In search of the right strain along [010] under uniaxial stress: the volume per atom of Co5Ru (P2/m)

My question here is simple: what strain along [010] under uniaxial stress brings the volume per atom of Co5Ru (P2/m) to 11.514 Å³, give or take 0.004 Å³? To find out, I ran PBE calculations in VASP. Only the following settings could be computed: -1, -0.5, 0, +0.5 and +1 %.

I started at 0 % and got 11.472 Å³.

So far the value was too low. It is well established that stretching a crystal usually gives it more volume, so the next setting to try was +1 %, and it gave 11.516 Å³.

Since this is within the tolerance, there was no need for another run.